## A target work function among films with (001) faces

Which of 10 films with (001) faces has a work function of 4.4 eV, within 0.1 eV? The work function is calculated for one candidate at a time with PBEsol in GPAW.

Known mean nearest-neighbour distances from earlier calculations, one per candidate:

```
candidate        crystal structure                     film  mean nearest-neighbour distance (Å)
Ni2Cu3(001)                   Immm                   18.6 Å                               2.4623
BaPtGe(001)                  P2_13                   10.1 Å                               2.6415
ZrSi2(001)                    Cmcm                    9.1 Å                               2.5280
TiNiSi2(001)                  Pmmn                    4.8 Å                               2.3572
PtGe(001)                     Pnma                   15.2 Å                               2.4854
MoB(001)                      Cmcm                    6.1 Å                               2.0230
Ta2Fe7(001)                      –  13 Å, Ta at the surface                               2.4543
Pt4Si2GeSn(001)                  –   7 Å, Sn at the surface                               2.4261
Li9Al4(001)                    P-1                   15.4 Å                               2.6935
Sr5Ga2Si8(001)                   –   8 Å, Ga at the surface                               2.6626
```

Among films with (001) faces, a larger mean nearest-neighbour distance has mostly gone with a smaller work function in earlier results, and the search uses this.

The first candidate is Pt4Si2GeSn(001), with a work function of 4.7 eV. The last result is above the target, so PtGe(001) follows, whose mean nearest-neighbour distance of 2.4854 Å is larger. It yields 4.7 eV. This is too high, so the next candidate has a larger mean nearest-neighbour distance: ZrSi2(001), at 2.5280 Å. It gives 4.4 eV. The result meets the target, so this crystal ends the search.